At which strain along [0001] under uniaxial stress does the volume per atom of BaBiO3 (R-3) reach 16.282 Å³, within 0.020 Å³? We answer this with PBEsol calculations in VASP. The choice is limited to -3, -2, -1 and 0 %. A run at a setting in between is not possible.

The first setting is 0 %. It gives 16.392 Å³.

The last run gives a value that is too high. The next setting follows from the fact that stretching a crystal usually gives it more volume. It is −2 %, and it gives 16.241 Å³.

We draw a straight line through the last two results. It meets the target near −1.5 %. We run at −1 %, the closest setting, and get 16.318 Å³.

No setting meets the target. The target of 16.282 Å³ lies between the results for −2 % and −1 %, which are neighbours. Neither result is within the tolerance. The closest is −1 %, with 16.318 Å³. A straight line between the two results reaches 16.282 Å³ at about −1.5 %.